Among 10 crystals of space group Fd-3m that contain oxygen, a crystal with a density of 1.874 g/cm³, within 0.200 g/cm³, is sought. The candidates are calculated individually with r2SCAN+rVV10 in the unnamed plane-wave code. The table below gives the known mean atomic mass for every candidate.

| candidate | mean atomic mass (u) |
|---|---|
| Lu2Sn2O7 | 63.6 |
| TiO2 | 26.6 |
| Lu2Hf2O7 | 74.4 |
| In3O4 | 58.4 |
| Ga3O4 | 39.0 |
| Lu2Ti2O7 | 50.7 |
| GeO2 | 34.9 |
| Y2Zr2O7 | 42.9 |
| Lu2Zr2O7 | 58.6 |
| Lu2Ge2O7 | 55.2 |

Among crystals of space group Fd-3m that contain oxygen, a higher mean atomic mass has in earlier results mostly gone together with a higher density. The search makes use of this tendency.

Lu2Ge2O7 is calculated first. Its density is 8.595 g/cm³.

Being too high, the last result points to a lower mean atomic mass. GeO2, with 34.9 u, is calculated next and gives 2.809 g/cm³.

On a linear estimate from the last two results, a mean atomic mass of roughly 31.6 u is required. The nearest remaining candidate is TiO2, at 26.6 u, which yields 1.830 g/cm³.

This candidate satisfies the target within the tolerance, which completes the search after three runs.